# Selection of a crystal with a specified minimum direct gap from crystals that contain gallium

Among 10 crystals that contain gallium, one with a minimum direct gap of 1.773 eV, within 0.090 eV, was sought. The minimum direct gap was calculated for one candidate at a time with VASP at the HSE06 level. The crystal structures had been relaxed beforehand with r2SCAN. The mean atomic mass was available for every candidate in advance and is tabulated below.

| candidate | structure | mean atomic mass (u) |
|---|---|---|
| Ga3AsP2 | Imm2 | 57.67 |
| GaAl3As4 | P-43m | 56.29 |
| GaBAsN | Pmn2_1 | 42.37 |
| ZnAlGaO4 | R3m | 32.30 |
| GaCd2AgSe4 | I-42m | 89.79 |
| Al3GaRu2 | C2 | 58.80 |
| YSc2GaN4 | R-3m | 38.07 |
| GaAl3N4 | P-43m | 25.84 |
| AlGaAg2O4 | P-3m1 | 47.06 |
| Ga2InN3 | Imm2 | 49.38 |

The selection is guided by earlier results for crystals that contain gallium, in which a higher mean atomic mass mostly went with a smaller minimum direct gap. The first candidate was GaAl3As4, for which a minimum direct gap of 2.097 eV was obtained. Since the last result was too high, a candidate with a higher mean atomic mass was taken. For Al3GaRu2 (58.80 u), 1.715 eV was obtained. This crystal is therefore the one that was sought, and the search is ended.